The question is at which pressure the mean nearest-neighbour distance of NaCNO (R3m) reaches 1.4640 Å, within 0.0020 Å. We answer it with r2SCAN calculations in VASP 6.6.1. Keep in mind that the calculations are available at 0, 2, 4 and 8 GPa and at no other settings.

A first calculation at 0 GPa returns 1.5037 Å. The current value is too high, and pressure usually brings the atoms closer together. This points to 4 GPa as the next setting. The run gives 1.4820 Å.

A straight line through the last two runs reaches the target at about 7.3 GPa. The nearest available setting is 8 GPa, which gives 1.4645 Å. This is acceptably close to the target of 1.4640 Å, so the search is complete.